We sought, among 10 films with (001) faces, a crystal with an electron affinity of 3.8 eV to within 0.1 eV. Candidates were calculated one after another with HISS using the unnamed code. The structures entering these calculations had been optimized with HSE06.

For each candidate, the band gap is already available from earlier calculations and is given in the table below.

| candidate | crystal structure | film | band gap (eV) |
|---|---|---|---|
| Ca2PN3(001) | Cmce | 5.6 Å | 3.630 |
| Bi2SO2(001) | Pnnm | 9.5 Å | 1.576 |
| GaBiO3(001) | Pcca | 14.9 Å | 3.548 |
| BaMoO4(001) | I4_1/a | 6.3 Å | 6.416 |
| GeN2(001) | Pa-3 | 11.7 Å | 2.965 |
| SrGeF6(001) | Fm-3m | 12.6 Å | 9.358 |
| Ba2CuP2O8(001) | C2/m | 13.2 Å | 4.722 |
| BaTiS4(001) | C2/c | 13.9 Å | 2.686 |
| ScVO4(001) | I4_1/a | 5.3 Å | 5.468 |
| Ag2SeO4(001) | Fddd | 12.5 Å | 3.471 |

For films with (001) faces, earlier results indicate that the electron affinity is mostly smaller where the band gap is larger. The search made use of this relation. The search started with GaBiO3(001), whose electron affinity comes out as 2.3 eV. To raise the result, we selected a crystal with a smaller band gap: Bi2SO2(001), at 1.576 eV. Its calculation yields 3.8 eV. This agrees with the target of 3.8 eV within the tolerance, so this crystal is the one sought, identified after two runs.